The aim is to find the share of Cd replaced by Hg at which CdNi2Pb (P-6m2) reaches a formation energy of 0.0938 eV/atom, to within 0.0010 eV/atom. We use PBE calculations, run in SIESTA. Calculations are only available at the following settings: 0, 33.3, 66.7 and 100 %.

Our first run is at 0 % and gives 0.1014 eV/atom. A first run at the outermost setting gave a value that was too high. The only way to go from there is toward the other end, so we tried 33.3 % next and got 0.0933 eV/atom. This is close enough to the target of 0.0938 eV/atom, and the search ends after two runs.